Picking one of the crystals that contain magnesium by its band gap

We have 11 crystals that contain magnesium. We want one with a band gap of 3.7 eV, give or take 0.1 eV. Each candidate is calculated separately with PBE in CP2K.

Before starting, look at the mean atomic mass. The table gives it for all candidates.

```
candidate       structure  mean atomic mass (u)
Mg4SiGeO8            P3m1                    23
MgZn2Cu2O5            R3m                    36
MgTi2PbO6            I4mm                    42
MgCdS2               R-3m                    50
MgGeAs2             I-42d                    62
Y2MgSnS6            P-6m2                    51
Mg4HfN4             P-43m                    37
MgZrAl2O6          P4/mmm                    27
BaLi2MgAsPO8           P3                    29
SrMgMoPbO6            I-4                    51
Mg3ZnCd8Pd2Pt2       Fmm2                   103
```

We can use earlier results for crystals that contain magnesium. In these, a higher mean atomic mass usually comes with a smaller band gap. So the mean atomic mass helps us choose.

First we calculate MgCdS2. The result is 1.3 eV.

The result is below what we want. We turn to Mg4SiGeO8, which has a lower mean atomic mass of 23 u. Its calculation gives 3.7 eV.

So this crystal matches the target of 3.7 eV. We can stop the search now.